## Strain along [001] under uniaxial stress as a means of setting the mean nearest-neighbour distance of Si (diamond)

The aim is to find the strain along [001] under uniaxial stress at which Si (diamond) has a mean nearest-neighbour distance of 2.3571 Å, to within 0.0010 Å. Calculations were carried out with EDIP in LAMMPS 22 Jul 2025. Runs can be carried out at -3, -1.5, 0, +1.5 and +3 % and at no other settings.

The value obtained at 0 %, the starting point, is 2.3515 Å.
So far the value is too low. It is known that stretching a crystal usually moves its atoms apart. The search therefore continues with +1.5 %, and the result is 2.3571 Å.
The tolerance is satisfied with this run, which concludes the search after two runs.